For AlCu2Sn3 (Fmm2), the strain along [010] under uniaxial stress is varied until the volume per atom lies within 0.009 Å³ of 18.712 Å³. The volume per atom at each setting is calculated with PBEsol in the unnamed plane-wave code. Runs are available only at -3.6, -2.4, -1.2 and 0 %.

A first calculation at 0 % yields 18.796 Å³. Because stretching a crystal usually gives it more volume, a value that is too high calls for a move toward −2.4 %. That run gives 18.656 Å³. A linear estimate from the last two runs puts the target near −1.4 %. The closest setting available is −1.2 %, and it yields 18.715 Å³. The search is complete after three runs, since this value is within the tolerance.

For reference, the runs are listed below in the order performed.

| strain (%) | volume per atom (Å³) |
|---|---|
| 0 | 18.796 |
| −2.4 | 18.656 |
| −1.2 | 18.715 |